**Searching crystals that contain strontium for a wanted formation energy**

There are 11 crystals that contain strontium to choose from. We look for one with a formation energy of -2.9504 eV/atom, within 0.0600 eV/atom. The formation energy is calculated with MACE-MPA-0 in MACE 0.3.16, one candidate at a time. Earlier calculations give the volume per atom of every candidate. These values are listed below.

| candidate | structure | volume per atom (Å³) |
|---|---|---|
| BaSrZrNbO6 | Pmmm | 14.51 |
| Ba3SrSn4O12 | Pmm2 | 14.44 |
| SrCu2B2O6 | I4/mcm | 12.95 |
| Sr3La3Ga2O10 | Fmm2 | 14.86 |
| Sr2Pd4SbAs2P | P4mm | 20.69 |
| Sr3Al2O6 | I4/mmm | 13.24 |
| Sr3CaHf2Sn2O12 | P-4 | 13.60 |
| Sr2ZrSnO6 | Pmm2 | 14.34 |
| Sr2CN2Cl2 | C2/m | 21.62 |
| Sr4ScNbSe8 | C2/m | 29.36 |
| Sr2ZrPbO6 | P4/m | 14.89 |

Earlier data on crystals that contain strontium help here. In these, the formation energy is mostly higher where the volume per atom is larger. This tells us which candidate to try.

Sr2CN2Cl2 is calculated first. Its formation energy is -1.6957 eV/atom. Too high. We move to a smaller volume per atom and choose Sr3Al2O6 (13.24 Å³). The result is -3.0385 eV/atom. By a straight line through the last two results, we need a volume per atom of about 13.79 Å³. Sr3CaHf2Sn2O12 has 13.60 Å³, the nearest value left. Its result is -2.9638 eV/atom. The tolerance is met. We have found the crystal we were looking for.